The question here is simple: which biaxial strain in the (0001) plane gives Ta9Co2S6 (P-62m) a volume per atom of 17.704 Å³, to within 0.030 Å³? We answer it step by step with PBE calculations in VASP. Each calculation has to use one of the settings listed here: -1.5, -0.75, 0, +0.75 and +1.5 %.

Our first calculation is at +1.5 %. The result is 18.320 Å³. With the value currently too high, we can use the fact that stretching a crystal usually gives it more volume. This points us to 0 %, which gives 18.007 Å³. A linear estimate from the last two runs points to about -1.45 %. The nearest setting we can use is -1.5 %, and it gives 17.713 Å³. The result is close enough to the target value of 17.704 Å³, so no further runs are needed.